Among 16 crystals of space group P-4m2, one is sought whose density equals 4.952 g/cm³ to within 0.200 g/cm³. Candidates are calculated one by one with MACE-MPA-0 in MACE. The candidates and their known mean atomic masses are listed here.

```
candidate    mean atomic mass (u)
Cs2Sn2I3Cl3                    99
Zn2SeS                         60
TaSi3Ge4                       69
Ca3Hf3Al2C2                    73
ScZnTlC2                       68
Zn2SO                          45
ZrTiO4                         34
ZrTiPd2Sn2                     98
NbSiC2                         36
Al3CuP2Se2                     46
In2BiSb                       140
TiNb3Ir8                      155
MgHgO2                         64
Al2Co2CuPt                     72
TiCo8Mo3                       67
InB3P4                         34
```

In earlier results for crystals of space group P-4m2, the mean atomic mass and the density mostly rise together: a higher mean atomic mass comes with a higher density. The search uses this.

For the first candidate, ZrTiPd2Sn2, the calculated density is 7.829 g/cm³.

The result exceeds the target. The next candidate should have a lower mean atomic mass, and MgHgO2, at 64 u, is chosen. It yields 7.106 g/cm³.

A value above the target calls for a lower mean atomic mass. The choice is NbSiC2, whose mean atomic mass is 36 u, and its result is 4.943 g/cm³.

This crystal fulfils the condition. The search ends after three runs.